The target is a formation energy of -0.28 eV/atom, within 0.07 eV/atom, among 10 crystals that contain aluminium. We evaluate the candidates singly with revPBE in GPAW.

Previous calculations supply the mean nearest-neighbour distance for each candidate, listed here.

| candidate | structure | mean nearest-neighbour distance (Å) |
|---|---|---|
| Al3GaP4 | P-43m | 2.400 |
| AlGaO3 | R32 | 1.940 |
| Ti6AlSiC4 | P-6m2 | 2.232 |
| Zr6AlSiC4 | P-6m2 | 2.409 |
| Al2Pt | CdI2 type | 2.638 |
| Al6Ga2As7P | Cm | 2.474 |
| HfAl2PbO6 | P4/mmm | 2.015 |
| Al2Ga6As7P | Cm | 2.481 |
| AlFe | CsCl type | 2.510 |
| Al2Pt | antifluorite | 2.589 |

Earlier work on crystals that contain aluminium shows the formation energy mostly rising together with the mean nearest-neighbour distance, so candidates with a larger mean nearest-neighbour distance are expected to have a higher formation energy.

The search starts with Al3GaP4 and yields -0.58 eV/atom. The result falls short of the target. We therefore pick AlFe, whose mean nearest-neighbour distance is larger at 2.510 Å, and obtain -0.28 eV/atom. With this result the search finds its crystal and stops after two runs.